**Candidate search for a given volume per atom among crystals of space group P2/m**

Search among 14 crystals of space group P2/m for a volume per atom of 15.74 Å³, within 0.30 Å³. Method: revPBE in SIESTA, one candidate per run. For each candidate the mean atomic mass is known in advance:

```
candidate   mean atomic mass (u)
NbWMo2                     117.2
Si3GeO8                     23.7
Nb6P5C                      60.4
Ti4Si3Ge                    43.5
Ti4HCl                      38.0
ScInCu2O4                   43.9
Ni3Cu5                      61.7
Nb6CN5                      53.3
HfSi3O8                     32.6
ScVMo2                      71.9
NbVMo2                      83.9
TaNbMo2                    116.4
YSc7N8                      32.2
GeSnSb4Te8                 121.4
```

The choice relies on earlier results for crystals of space group P2/m: where the mean atomic mass is higher, the volume per atom is mostly larger. Si3GeO8 is calculated first: 8.65 Å³. That is too low. Next comes a crystal with a higher mean atomic mass: Ni3Cu5, at 61.7 u. It gives 11.74 Å³. A straight line through the last two results puts the target at a mean atomic mass of about 110.9 u. Nearest among those left: TaNbMo2 (116.4 u), giving 17.09 Å³. A candidate with a lower mean atomic mass should bring the value down. The next one is NbVMo2, whose mean atomic mass is 83.9 u, and it gives 15.99 Å³. This crystal matches the target of 15.74 Å³. The search ends after four runs.